PBEsol0 calculations in VASP are used to identify, among 12 crystals that contain gallium, a crystal whose band gap equals 2.2 eV within 0.2 eV. One candidate is calculated at a time. All calculations were carried out on structures previously relaxed with PBE.

The mean atomic mass of each candidate, known beforehand, is listed below.

| candidate | structure | mean atomic mass (u) |
|---|---|---|
| GaAs | wurtzite | 72 |
| AlGaIn6Sb4As4 | Pm | 98 |
| GaInAs2 | R3m | 84 |
| AlGaInSb3 | P3m1 | 96 |
| Al7GaN8 | Pm | 23 |
| AlGa6As5P2 | Cm | 63 |
| GaSb | zinc blende | 96 |
| YScGaN3 | I4mm | 41 |
| Sc2AlGaO6 | R3 | 28 |
| AlGa5In2As6N2 | Cm | 68 |
| ScGaCdC2 | P-4m2 | 50 |
| Ga2SbAs | P-4m2 | 84 |

Among crystals that contain gallium, a smaller band gap has mostly been found together with a higher mean atomic mass in earlier work. The selection is guided accordingly.

AlGaIn6Sb4As4 is calculated first and gives 0.7 eV. A lower mean atomic mass is sought next because the value is too low, and GaInAs2, with a mean atomic mass of 84 u, gives 0.7 eV. The result lies below the target, and the next candidate is therefore AlGa6As5P2, whose mean atomic mass is lower at 63 u. A value of 2.1 eV is obtained. AlGa6As5P2 gives 2.1 eV and thus meets the target, so no further candidates are calculated after three runs.